# BaSrHf2O6 (P4/mmm): pressure required for a target volume per atom

Search over the pressure for BaSrHf2O6 (P4/mmm), target volume per atom 13.88 Å³, tolerance 0.04 Å³. Method PET-OMat-S, program UPET. Available settings for the runs: 0, 2.5, 5, 7.5 and 10 GPa. No other values can be run.

First run at 0 GPa: 14.49 Å³. The value is too high. Pressure lowers the volume per atom, so the search moves to 2.5 GPa, which gives 14.28 Å³. A linear estimate gives about 7.3 GPa. Run at 7.5 GPa, nearest possible: 13.89 Å³. The target was 13.88 Å³, and this result is within tolerance. Done.